Goal: find the biaxial strain in the (010) plane at which MgSiO3 (C2/c) has an in-plane stress of 2.33 GPa within 0.20 GPa, using PET-OMat-S calculations in UPET 0.3.1. Runs are possible only at -1, -0.5, +0.5 and +1 %.

Starting at −1 % yields −2.41 GPa. It is known that more stretching needs more tensile stress. With the current value too low, that points to +0.5 %, and the run there gives 1.05 GPa. From the last two results, a straight line suggests roughly +1.05 %. The nearest choice is +1 %, which gives 2.20 GPa. The target of 2.33 GPa is met within the tolerance, and the search is complete after three runs.